Finding the strain along [010] under uniaxial stress that gives Ba2TaBiO6 (C2/m) a chosen minimum direct gap

We seek the strain along [010] under uniaxial stress at which Ba2TaBiO6 (C2/m) has a minimum direct gap of 4.08 eV, to within 0.02 eV, and determine it with PBE0 calculations in VASP. A word on the structures: they were relaxed with HSE06 before the calculations reported here. We are restricted to the settings -4.5, -3, -1.5 and 0 %, since these are the only ones for which calculations can be run.

A first calculation at 0 % yields 4.31 eV. The first run used a setting at one end of the available range, and its value came out too high. Only the settings on one side of it therefore remain, and the next is −1.5 %, which gives 4.20 eV. A straight line through the last two points meets the target at about −3.1 %. The nearest available setting, −3 %, yields 4.09 eV. This is close enough to the target, and no further run is needed.